Sought among 9 crystals with the Heusler structure that contain germanium: a lattice parameter a of 6.10 Å, within 0.02 Å. Candidates are calculated one at a time with MACE-MPA-0 in MACE.

The candidates with their known mean atomic mass:

```
candidate	mean atomic mass (u)
LiPd2Ge	73
VRuGe2	74
MnCo2Ge	61
TiCo2Ge	60
BeCo2Ge	50
InNi2Ge	76
MnNi2Ge	61
Ni2AgGe	74
Ni2HgGe	98
```

In earlier results for crystals with the Heusler structure that contain germanium, mean atomic masses and lattice parameters a mostly rise together: a higher mean atomic mass usually means a larger lattice parameter a. This guides the choice.

Candidate 1 is BeCo2Ge, with a lattice parameter a of 5.48 Å. Below the target, so a higher mean atomic mass is tried next. InNi2Ge, at 76 u, gives 6.15 Å. The value is above the target, so the next candidate has a lower mean atomic mass. This is VRuGe2 (74 u), which gives 6.10 Å. Close enough to 6.10 Å, so this is the crystal sought.